### The lattice parameter a of crystals of space group F-43m that contain oxygen: selecting a candidate with a desired value

To find a crystal with a lattice parameter a of 8.330 Å, within 0.030 Å, among 11 crystals of space group F-43m that contain oxygen, the candidates are calculated successively with PBE in the unnamed plane-wave code. Known values of the mean atomic mass for all candidates are collected in the table below.

```
candidate	mean atomic mass (u)
CsLiMoO4	43
BaSrZrHfO6	59
CaNbFePbO6	49
ZnSO4	27
BaLaAgTeO6	61
CuSO4	27
BaSrHfNbO6	59
CsLiCrO4	37
BeSO4	18
BaSrZrSnO6	53
Ag8SO3	79
```

Among crystals of space group F-43m that contain oxygen, a higher mean atomic mass has in earlier results mostly gone together with a larger lattice parameter a. The search draws on this tendency.

For BeSO4, the first candidate, the calculation yields 7.134 Å.

To raise the result, the search moves to a higher mean atomic mass, selecting CaNbFePbO6 (49 u). The value obtained is 7.995 Å.

On a linear estimate, the target should be met at a mean atomic mass near 61 u. BaLaAgTeO6, with a mean atomic mass of 61 u, is the nearest of the remaining crystals and gives 8.440 Å.

To lower the result, the search moves to a lower mean atomic mass, selecting BaSrZrHfO6 (59 u). The value obtained is 8.379 Å.

This result is too high, so a crystal with a lower mean atomic mass is taken next: BaSrZrSnO6, with a mean atomic mass of 53 u. It gives 8.337 Å.

This identifies the crystal sought, and the search concludes after five runs.